# Finding the biaxial strain in the (11-20) plane that gives Mg5HgSe2S4 (P3m1) a chosen volume per atom

This example asks at which biaxial strain in the (11-20) plane the volume per atom of Mg5HgSe2S4 (P3m1) equals 24.164 Å³, to within 0.050 Å³. We answer it by calculations in MACE with MACE-MPA-0. Calculations are available only at the following settings: -4.5, -3, -1.5 and 0 %.

The search begins at 0 %, where the result is 25.154 Å³. The value so far is too high. Since stretching a crystal usually gives it more volume, the next setting should lie on the side this indicates, so we try −3 %. It gives 24.491 Å³. Taking the last two runs and joining them with a straight line, we expect the target at roughly −4.5 %. The closest available setting, −4.5 %, gives 24.173 Å³. This lies close enough to the target, and we stop here.